## Finding the biaxial strain in the (0001) plane at which Co7Rh3 (P3m1) reaches a target strain normal to the plane

The task is to find the biaxial strain in the (0001) plane at which Co7Rh3 (P3m1) has a strain normal to the plane of 0.6 %, to within 0.1 %. Each run uses PBEsol in VASP. Runs can only be done at -2, -1, +1 and +2 %. Nothing in between is available.

We start at -2 % and obtain 1.2 %.

The value so far is too high. Since a crystal that is stretched in a plane usually gets thinner across it, the next run moves to -1 %, which gives 0.6 %.

This meets the tolerance, which ends the search after two runs.